Goal of this search: a volume per atom of 39.43 Å³ for PbI2 (CdI2 type), with a tolerance of 0.80 Å³. The setting varied is pressure. Calculations use PBE+D3(BJ) in the unnamed code. We may pick from 0, 0.9, 2.1, 4.5, 9, 15, 22.5 and 30 GPa. No other setting can be run.

The first run, at 0 GPa, gives 41.84 Å³. We know that pressure lowers the volume per atom. The current value is too high. This points to 9 GPa as the next setting. The result is 31.66 Å³. A straight line through the last two runs reaches the target near 2.13 GPa. The closest available setting is 2.1 GPa. It gives 37.68 Å³.

Results at 0 GPa and 2.1 GPa bracket the target. We try 0.9 GPa, which lies between them, and get 39.66 Å³. That is close enough to 39.43 Å³. The search stops after four runs. Between the runs, an interpolation puts exactly 39.43 Å³ at about 1.039 GPa.